Setting the pressure to reach a wanted lattice parameter a for YOF (R-3m)

We want the pressure that brings the lattice parameter a of YOF (R-3m) to 3.7526 Å, with a tolerance of 0.0040 Å. To find it, we run calculations with PBEsol in GPAW at several settings. Keep in mind that results can be obtained for 0, 2.5, 5 and 10 GPa only, so those are the settings we can check.

Our first try is at 0 GPa, and it comes out at 3.7608 Å. So far the result is too high. Here it helps that pressure usually shortens the lattice parameters. Following that, we move to 2.5 GPa, which gives 3.7421 Å. Settings 0 GPa and 2.5 GPa sit next to each other and bracket the target of 3.7526 Å, but both results fall outside the tolerance. So there is no setting to report, only the closest one, 0 GPa, which gives 3.7608 Å. Interpolating linearly between the two gives an estimate of about 1.1 GPa.